This search looks for a crystal among 10 crystals that contain oxygen whose mean nearest-neighbour distance comes to 1.5227 Å, to within 0.0200 Å. Each is calculated in turn with PW91 in SIESTA. Mean atomic mass, already available, per candidate:

```
candidate           mean atomic mass (u)
P2O3 (P-3m1)                        22.0
WMoO6 (Fm-3m)                       47.0
TaAgO3 (Cmcm)                       67.4
BaMoAsPO8 (Cm)                      38.9
LiBO2 (P2_1/c)                      12.4
SnO2 (P6_3/mmc)                     50.2
LuSc2BiO6 (R32)                     57.0
TaVO5 (I4mm)                        44.6
Ba2NbBiO6 (P4/mmm)                  67.3
WO2 (rutile)                        71.9
```

Guide for the selection: in earlier results for crystals that contain oxygen, mean atomic masses and mean nearest-neighbour distances mostly rise together. Starting with TaVO5, the mean nearest-neighbour distance comes out as 1.8074 Å. Result too high. Next candidate P2O3, mean atomic mass 22.0 u, lower than before. Result 1.6647 Å. The result is above target, so LiBO2, with a lower mean atomic mass of 12.4 u, is next. It gives 1.5152 Å. Target met. This crystal ends the search after three runs.